The question was what strain along [001] under uniaxial stress brings the volume per atom of Ga2PN (Cm) to 15.489 Å³, give or take 0.006 Å³. I searched for the answer with PBEsol in Quantum ESPRESSO. Of all the settings, only 0, +0.5, +1 and +1.5 % are open to me for runs.

The first calculation was at +0.5 %. It came out at 15.411 Å³. The last result was too low, and since stretching a crystal usually gives it more volume, +1.5 % was the sensible next setting. That run gave 15.487 Å³. Close enough to the target, so I stopped here.